Which of 10 crystals of space group P6/mmm has a density of states near the Fermi level of 0.13 states/eV per atom, within 0.03 states/eV per atom? The density of states near the Fermi level is determined for one candidate at a time with GPAW using LDA. The following table records the mean atomic mass, already known for every candidate.

| candidate | mean atomic mass (u) |
|---|---|
| MgTiB4 | 19 |
| SrLaGe4 | 86 |
| YC2 | 38 |
| Hf | 178 |
| TiNbB4 | 31 |
| Ta4Al3 | 115 |
| NaAu2 | 139 |
| NaHg2 | 141 |
| LaRu3Si2 | 83 |
| ScNbB4 | 30 |

Among crystals of space group P6/mmm, earlier results indicate that a higher mean atomic mass mostly goes together with a higher density of states near the Fermi level, which served as a guide in selecting the next candidate. Calculated first, LaRu3Si2 has a density of states near the Fermi level of 0.91 states/eV per atom. Because the last value is too high, MgTiB4 is chosen next for its lower mean atomic mass of 19 u, yielding 0.14 states/eV per atom. The crystal thus satisfies the requirement, and the search concluded after two runs.